Which isotropic strain gives Al2Cu (I4/mcm) a shortest interatomic distance of 2.318 Å, within 0.010 Å? Runs with r2SCAN in the unnamed plane-wave code are used to find it. Runs are available only at -3.49, 0, +1.22, +4.43, +5.84 and +5.89 %.

The first run, at 0 %, gives 2.395 Å. So far the result is too high. Because stretching the lattice lengthens the bonds, the search moved to −3.49 %. That run gave 2.311 Å. This is within the tolerance of the target, so the search stops.